**Lattice parameter a of TaC (rock salt) as a function of share of Ta replaced by Ti**

This entry determines the share of Ta replaced by Ti at which the lattice parameter a of TaC (rock salt) reaches 4.34 Å, within 0.01 Å, using PBEsol calculations in VASP. Calculations are available only at the following settings: 0, 25, 50, 75 and 100 %.

The search begins at 100 %, with a result of 4.29 Å. Too low a value at the very first setting, which lies at one end of the range, leaves settings on one side only. Of these, 75 % is tried next and gives 4.34 Å. That result meets the target of 4.34 Å within the tolerance, so no further runs are needed.